In this part I wanted to find out which of 16 crystals of space group Cmmm has a longitudinal speed of sound of 6.4 km/s, within 0.1 km/s. I calculated the longitudinal speed of sound for one candidate at a time with MACE-MPA-0 in MACE 0.3.16.

The table below lists the mean nearest-neighbour distance of each candidate, taken from earlier calculations.

```
candidate   mean nearest-neighbour distance (Å)
ScNi2Pt3                                 2.5854
MnFeNiPt                                 2.5717
ZrHfNi4Si4                               2.3923
MnFePdPt                                 2.6282
Hf2GeSnO8                                1.9987
W3MoSi8                                  2.6066
NbOsO4                                   2.0255
YWO4                                     2.0384
NaTa2O5                                  2.0898
InAsO4                                   1.9074
TaRuO4                                   2.0139
ZrGeO4                                   1.9578
TaNiO4                                   1.9841
NbRuO4                                   2.0332
NaLiTa2Se6                               2.6438
Cu3Ir                                    2.6137
```

I chose the next candidate based on earlier results for crystals of space group Cmmm, where a larger mean nearest-neighbour distance usually comes with a lower longitudinal speed of sound.

I started with ZrHfNi4Si4, which gave 6.0 km/s. To bring the result up, I went to YWO4, which has a smaller mean nearest-neighbour distance (2.0384 Å). Its result was 6.2 km/s. The value was too low. I therefore picked Hf2GeSnO8, with a smaller mean nearest-neighbour distance of 1.9987 Å, and got 6.4 km/s. So this is the crystal I was searching for, and I stopped at this point.